At which share of S replaced by Se does the density of AgGaS2 (I-42d) reach 5.3 g/cm³, within 0.1 g/cm³? Calculations with PBEsol in GPAW should answer this. Keep in mind that runs are restricted to 0, 25, 50, 75 and 100 %.

A first run at 75 % comes out at 5.5 g/cm³. The value is above the target. To see which way the setting acts, we try 100 % and get 5.7 g/cm³. The linear estimate from the last two runs is about 50 %. The closest available setting is 50 %, and it gives 5.3 g/cm³. Close enough to the target of 5.3 g/cm³. The search ends after three runs.